**Target density for NbW3SeS7 (P3m1): search over biaxial strain in the (0001) plane**

We search for the biaxial strain in the (0001) plane that brings the density of NbW3SeS7 (P3m1) to 7.088 g/cm³, allowing 0.020 g/cm³, using rev-vdW-DF2 in VASP 6.6.1. We can run the calculation at -1.5, -0.75, 0, +0.75 and +1.5 %, but not at any other setting.

At -0.75 %, the first result is 7.171 g/cm³. The current result is too high, and stretching a crystal usually lowers its density. The search accordingly continues with +0.75 % and obtains 6.996 g/cm³. A straight line through the last two runs reaches the target at about -0.04 %. The nearest available setting is 0 %, which gives 7.078 g/cm³. This is within the tolerance, so the search stops here.